### Matching a target density across crystals that contain molybdenum

This search asks which of 11 crystals that contain molybdenum has a density of 16.331 g/cm³, within 0.300 g/cm³. We calculate the density with optB88-vdW in CP2K, one candidate at a time. Below, we list the mean atomic mass that is already known for each candidate.

```
candidate     structure  mean atomic mass (u)
ZrMoC            I4_1md                  66.4
W2Mo2TeSe7           Pm                 103.3
WMoTe2Se2          P3m1                 115.5
ZrTiMo2Si4         Pmm2                  55.4
Hf2MoSnS8          P3m1                  69.0
Nb3W2Mo            P3m1                 123.7
MoSeS              P3m1                  69.0
NbMoS4               Cm                  52.8
ZrMoN2             R-3m                  53.8
W3Mo               Ama2                 161.9
Nb2Mo2Si5Ge3       Amm2                  61.3
```

This trend holds for crystals that contain molybdenum in earlier results: as the mean atomic mass gets higher, the density mostly gets higher. It guides which candidate comes next.

First, we calculate ZrTiMo2Si4 and obtain 5.701 g/cm³. Since the value is too low, we move to a higher mean atomic mass and calculate W3Mo (161.9 u), which yields 16.446 g/cm³. With this result inside the tolerance, the search is complete.